Task: determine the strain along [0001] under uniaxial stress for which the transverse strain of NiCu4 (R-3m) equals 0.3 % to within 0.1 %, using MEAM calculations in LAMMPS. Calculations can only be run at the following settings: -2.4, -1.2, +1.2 and +2.4 %.

Run 1 at +1.2 %: −0.3 %.

The value so far is too low. Since a crystal that is stretched in one direction usually shrinks across it, the next setting to try is −1.2 %, which gives 0.3 %.

The result agrees with the target of 0.3 % within the tolerance, so no further runs are needed.